I looked for the pressure that brings the mean nearest-neighbour distance of MgAlInO4 (R3m) to 1.949 Å, within 0.001 Å, using PBE in ABINIT and trying one setting after another. I should add that I can only run the calculations at 0, 1.5, 3 and 4.5 GPa and at nothing in between.

I started at 1.5 GPa and got 1.955 Å. The value so far was too high, and since pressure usually brings the atoms closer together, the next setting had to lie on the side that corrects this. I chose 4.5 GPa, which gave 1.943 Å. A straight line through the last two runs reaches the target at about 3.0 GPa, and the nearest setting available is 3 GPa, which gave 1.949 Å. Since this lies within the tolerance, the search was complete after three runs.